For BAs (zinc blende), the strain along [001] under uniaxial stress is varied until the band gap reaches 0.907 eV within 0.010 eV, with each run calculated by LDA in VASP. The choice is limited to 0, +0.8, +1.6 and +2.4 %, because runs were possible only at these settings.

We start at 0 %, which gives 1.103 eV. With the first run at the limit of the range and its value too high, only the settings on the far side were left to try. +0.8 % came next and gave 1.034 eV. The last two runs give a linear estimate of about +2.27 %. The nearest setting to this is +2.4 %, where the result is 0.901 eV. The result lies close enough to 0.907 eV to count as a match, and the search stopped here.